**Finding the pressure that gives Pt (fcc) a set density**

The task was to find the pressure that brought the density of Pt (fcc) to 21.67 g/cm³, within 0.02 g/cm³. Calculations were done with PBEsol in VASP 6.6.1. The available runs covered 0, 1.5, 3, 4.5 and 6 GPa and no other settings.

Starting at 0 GPa, we obtained 21.57 g/cm³.
The value was too low. Since pressure raises the density, the next run used 1.5 GPa, which gave 21.68 g/cm³.
It was within the tolerance, so the search stopped there.
An interpolation between the runs placed exactly 21.67 g/cm³ at about 1.36 GPa.